Among 9 crystals of space group R-3m, a crystal with an elastic constant C44 of 23.3 GPa, within 3.0 GPa, is sought. Candidates are calculated one after another with HSE06, using the unnamed plane-wave code.

Values of the mean nearest-neighbour distance from earlier calculations are available for all candidates and are collected below.

```
candidate  mean nearest-neighbour distance (Å)
MgSn3C4N8                                 1.53
ScAgO2                                    2.09
Ta2Al3Co                                  2.59
Ti3Co4Cu                                  2.43
AlGaAg2O4                                 1.99
ScAuO2                                    2.06
YCuO2                                     1.93
InCuO2                                    1.92
ScSiO                                     2.19
```

In earlier results for crystals of space group R-3m, the elastic constants C44 and mean nearest-neighbour distances mostly rise together: a larger mean nearest-neighbour distance goes with a higher elastic constant C44. The search draws on this.

For YCuO2, the first candidate, the result is 16.3 GPa.

Since the value falls short of the target, the next candidate should have a larger mean nearest-neighbour distance. The calculation for AlGaAg2O4, whose mean nearest-neighbour distance is 1.99 Å, gives 15.7 GPa.

Contrary to the rule of thumb, the calculation for AlGaAg2O4 moved the result away from the target. The mean nearest-neighbour distance is thus not all that matters, and further candidates are examined. Because the result lies below the target, the choice falls on a crystal with a larger mean nearest-neighbour distance, namely ScAuO2 (2.06 Å). The calculated value is 21.5 GPa.

The crystal thus meets the target of 23.3 GPa, and the search concludes.